**Screening crystals that contain iodine by effective electron mass**

The task was to find, among 10 crystals that contain iodine, one whose effective electron mass was 0.37 mₑ within 0.01 mₑ. Candidates were calculated one at a time with r2SCAN+D4 in VASP 6.6.1. The table below lists the band gap of each candidate from earlier calculations.

\begin{tabular}{lrr}
\hline
candidate & structure & band gap (eV) \\
\hline
BiTeI & P6\_3mc & 1.510 \\
Ag2ICl & P4mm & 1.812 \\
Zn2IN & P3m1 & 0.573 \\
BiI & C2/m & 0.982 \\
K4ICl3 & Pm-3m & 5.245 \\
KI & rock salt & 4.618 \\
K2IBr & P4/mmm & 3.915 \\
BiSI & Pnma & 2.122 \\
RbCaIBr2 & Pmma & 4.219 \\
Cu2ICl & P4mm & 1.426 \\
\hline
\end{tabular}

In earlier results for crystals that contain iodine, the effective electron mass was mostly larger when the band gap was larger. The candidates were chosen with this in mind. We started with Cu2ICl, which gave 0.29 mₑ. Too low: the next choice was BiSI, whose band gap was larger at 2.122 eV. The result was 0.36 mₑ. This was the crystal the search had been looking for, found after two runs.